Finding the strain along [001] under uniaxial stress that gives ZrPt4MoSi6 (Pm) the wanted volume per atom

The question for ZrPt4MoSi6 (Pm) is at which strain along [001] under uniaxial stress its volume per atom reaches 15.18 Å³, within 0.01 Å³. I am answering it with PBEsol calculations in VASP. I can only run calculations at the following settings: -1.5, -0.75, 0, +0.75 and +1.5 %.

My first calculation was at 0 %. The result is 15.23 Å³. The value so far was too high. Since stretching a crystal usually gives it more volume, I moved to -0.75 %, on the side this points to, and obtained 15.18 Å³. This is within the tolerance, so I stopped the search after two runs.